Band gap as the selection criterion among crystals that contain aluminium

The target was a band gap of 3.280 eV, within 0.200 eV, among 11 crystals that contain aluminium. Calculations used r2SCAN in GPAW, one candidate at a time. Before these calculations, the structures were relaxed with PBE.

The candidates and their known mean atomic masses are listed below.

```
candidate	structure	mean atomic mass (u)
CaAl2Ge2	P-3m1	47.86
GaAlN2	Pmn2_1	31.18
Al3Co2CuRu2	P2/m	58.06
LaAlO3	cubic perovskite	42.78
AlGaSbP	R3m	62.36
AlGaSb2N4	Pm	49.53
AlGa2N3	P-3m1	34.74
Ta2NbAlCo8	C2/m	79.44
MnAlInNi	P4mm	63.86
LuSc2AlO6	R3	38.79
AlIn2BiP2	P3m1	87.92
```

Earlier data on crystals that contain aluminium linked a higher mean atomic mass with a smaller band gap in most cases. This relation, limited to crystals that contain aluminium, directed the search.

The search began with Ta2NbAlCo8, which gave 0.000 eV.

Too low. A lower mean atomic mass was sought, and CaAl2Ge2, at 47.86 u, gave 0.000 eV.

The result lay below the target. The next candidate, GaAlN2, had a lower mean atomic mass (31.18 u) and gave 3.370 eV.

It matched 3.280 eV within the tolerance, which identified it as the crystal looked for. The search took three runs.